# Selecting among crystals of space group P3m1 that contain carbon by transverse speed of sound

The question is which of 10 crystals of space group P3m1 that contain carbon has a transverse speed of sound of 4.1 km/s, within 0.1 km/s. The transverse speed of sound is calculated with MACE-MPA-0 in MACE, for one candidate at a time.

The following table collects known values. It lists the volume per atom of each candidate, as found in earlier calculations.

```
candidate  volume per atom (Å³)
NbSi3C4                   11.59
ZrMoCN                    11.65
GeSiC2                    11.46
CdSiTeC                   22.34
HfHgCO                    16.73
Hf2NbC2N                  11.91
CrMoCN                     9.24
Si5GeSnC5                 12.74
ZrHfCN                    12.44
Si7C5                     11.83
```

The choice is guided by earlier results. For crystals of space group P3m1 that contain carbon, those with a larger volume per atom mostly show a lower transverse speed of sound.

1. The search starts with CdSiTeC. It gives 1.5 km/s.
2. This falls short of the target. The next crystal, Si5GeSnC5, has a smaller volume per atom of 12.74 Å³. Its result is 4.2 km/s.

This crystal fits. Two runs were made in all.